Which of 12 crystals of four elements has an effective hole mass of 0.91 mₑ, to within 0.06 mₑ? The effective hole mass is calculated for one candidate at a time, with PBE in VASP.

From previous calculations we already know the band gap of each candidate. These values are collected in the following table.

```
candidate           band gap (eV)
Cs2Pb2I3Br3 (Pmmm)          1.448
Mg2Cd2TeS3 (P3m1)           0.350
ZrSiGe4N8 (C2/m)            0.747
HfSi2SnO8 (P-1)             2.566
RbAgIBr (R3m)               2.097
La3Sn2N3O4 (Immm)           1.134
CaBe2AsP (C2/m)             0.607
Cs2AgSbI6 (Fm-3m)           0.423
BaHfAl2O6 (R32)             3.130
YScAl2N4 (Pmm2)             0.831
Al3Ga3Sb2As4 (Cm)           0.448
LaTaSn2O6 (R-3)             2.470
```

In earlier results for crystals of four elements, crystals with a larger band gap have usually had a larger effective hole mass. The search makes use of this trend. The search begins with Al3Ga3Sb2As4, for which the result is 0.10 mₑ. This is too low, so the next candidate should have a larger band gap: Cs2Pb2I3Br3, with 1.448 eV. It gives 0.16 mₑ. The result is below the target, so we move to a crystal with a larger band gap. We choose HfSi2SnO8 (2.566 eV), which gives 1.77 mₑ. A linear estimate from the last two results suggests a band gap of about 1.969 eV. Among those left, RbAgIBr is nearest, with 2.097 eV. Its result is 0.88 mₑ. That matches the target of 0.91 mₑ within the tolerance, and the search is complete after four runs.